This search goes through 9 films with (010) faces one at a time, calculating the electron affinity with SCAN in VASP 6.6.1, until one reaches 3.899 eV within 0.200 eV. The geometries used here come from an earlier relaxation with PBEsol.

The band gap of each candidate is already known from earlier calculations:

| candidate | crystal structure | film | band gap (eV) |
|---|---|---|---|
| Sc3AlN4(010) | P2_1/m | 7.7 Å | 0.8 |
| SrCaH4(010) | Pmc2_1 | 20.8 Å | 3.3 |
| Al2In3SbP4(010) | Cm | 6.2 Å | 0.7 |
| GaInN2(010) | Cm | 5.0 Å | 0.9 |
| Si3Sn(010) | Fmm2 | 19.2 Å, H-capped | 0.6 |
| CaH2(010) | Pnma | 5.3 Å | 3.7 |
| PbSO3(010) | P2_1/m | 10.6 Å | 3.4 |
| SrSiN2(010) | P2_1/c | 10.9 Å | 2.5 |
| TiO2(010) | Pbcn | 11.0 Å | 3.0 |

Earlier results for films with (010) faces suggest that the electron affinity is mostly smaller where the band gap is larger, and the search uses this as a guide. For SrCaH4(010), the first candidate, the electron affinity is 0.788 eV. Below the target, hence a smaller band gap: Sc3AlN4(010), with 0.8 eV, gives 2.747 eV. Too low. A smaller band gap should help, so Si3Sn(010) (0.6 eV) comes next, giving 3.857 eV. This meets the target of 3.899 eV, so it is the crystal in question.